### Ni3Sn2S2 (R-3m): the biaxial strain in the (0001) plane needed for a target density

Target: a density of 7.03 g/cm³, within 0.01 g/cm³, for Ni3Sn2S2 (R-3m). Setting varied: biaxial strain in the (0001) plane. Method: PBEsol in VASP. No setting other than -0.75, 0, +0.75 and +1.5 % can be run.

The search starts at 0 %, which gives 7.17 g/cm³. So far the result is too high. Because stretching a crystal usually lowers its density, the search moves to +0.75 %. The result there is 7.10 g/cm³. Drawing a straight line through the last two points puts the target near +1.50 %. At +1.5 %, the nearest available setting, the value is 7.03 g/cm³. The result lies close enough to 7.03 g/cm³, within the tolerance, and the search is complete.

The complete list of runs, in the sequence they were carried out, is given here.

```
strain (%)	density (g/cm³)
0	7.17
0.75	7.10
1.5	7.03
```